The question addressed here is which pressure brings the density of ZnSnB4 (Pmmm) to 6.25 g/cm³, to within 0.03 g/cm³, and it is answered by a series of PBEsol calculations with VASP. Only the settings 0, 4, 8 and 16 GPa are admissible in the runs, which means that the search proceeds over these values alone.

A first calculation at 0 GPa gives a value of 6.01 g/cm³. As the current result is too low and pressure raises the density, the search continues on the side this indicates, with 8 GPa. That run gives 6.35 g/cm³.

Fitting a straight line to the last two results suggests a setting of about 5.6 GPa. The run at 4 GPa, which is closest to this estimate, gives 6.19 g/cm³. Between the neighbouring settings 4 GPa and 8 GPa the result passes the target of 6.25 g/cm³, but neither lies within the tolerance, so no setting is found. The nearest is 4 GPa, which gives 6.19 g/cm³. A linear interpolation between the two results reaches the target at roughly 5.5 GPa.